Using revPBE in VASP 6.6.1, we calculate the band gap of 8 crystals that contain antimony one by one until one reaches 3.07 eV within 0.10 eV.

Earlier calculations give the formation energy of each candidate, as the table lists.

```
candidate,structure,formation energy (eV/atom)
Sr3LiSbO6,R-3c,-2.2547
SnPbBiSb,R3m,0.1374
BaNbSbO6,P312,-2.2336
Al2SbAs,P-4m2,-0.3073
Sr4Sn2BiSbP4,I4mm,-0.6909
BaSb2O6,P-31m,-1.7781
Ni3Sb,Fm-3m,-0.1028
AlGaSbAs,P3m1,-0.2428
```

Earlier results for crystals that contain antimony show that those with a higher formation energy mostly have a smaller band gap. This guides the choice of candidates.

Our first calculation, on AlGaSbAs, returns 0.00 eV. The value falls short, so we move to Sr3LiSbO6, with a lower formation energy of -2.2547 eV/atom. It returns 3.08 eV. That matches the target of 3.07 eV, and the search stops after two runs.